## Finding the biaxial strain in the (001) plane at which KSbS2 (C2/c) reaches a set band gap

Goal: the biaxial strain in the (001) plane at which the band gap of KSbS2 (C2/c) reaches 2.69 eV, within 0.02 eV. Calculations use GLLB-SC in GPAW. The crystal structures were relaxed beforehand with PBEsol. Calculations can be done for -2, -1, 0, +1 and +2 % and for no other settings.

Run 1, at 0 %: 2.54 eV. This is too low. One run does not show which way to go, so a second run is made at -2 %. It gives 2.37 eV. Drawing a straight line through the two latest runs points to about +1.8 %. So the next run is at +2 %, which gives 2.69 eV. This lies within the tolerance. The search ends.

The runs described so far are collected in the table below, first to last.

| strain (%) | band gap (eV) |
|---|---|
| 0 | 2.54 |
| -2 | 2.37 |
| 2 | 2.69 |